The question for this entry: which of 12 crystals of space group R3 has a minimum direct gap of 2.5 eV, within 0.1 eV? We calculate the minimum direct gap with revPBE in GPAW 26.7.0, one candidate at a time. The atomic positions and cell shapes used here were obtained earlier with PBE.

The table below lists the mean atomic mass of each candidate, which is already known.

| candidate | mean atomic mass (u) |
|---|---|
| Mg2TiGeO6 | 26.5 |
| Li2NbVO6 | 25.4 |
| Li2NbSbO6 | 32.5 |
| Sc3GaO6 | 30.1 |
| Li2NbBiO6 | 41.2 |
| Zr3Si3N8 | 33.6 |
| MgCdSiGeO6 | 33.3 |
| NaLiNb2O6 | 31.2 |
| ScIn3O6 | 48.5 |
| NaLiBi2O6 | 54.4 |
| LaYCr2O6 | 42.8 |
| Zn2GeSnO6 | 41.8 |

A useful guide for crystals of space group R3: in earlier results, a higher mean atomic mass mostly came with a smaller minimum direct gap. We choose candidates with this in mind.

1. We start with NaLiBi2O6, which gives 1.4 eV.
2. The result is below the target. We move to a lower mean atomic mass and pick LaYCr2O6 (42.8 u), which gives 1.6 eV.
3. That is too low, so next we take a crystal with a lower mean atomic mass: Zr3Si3N8, whose mean atomic mass is 33.6 u. It gives 2.5 eV.

That meets the target of 2.5 eV within the tolerance, and the search stops here.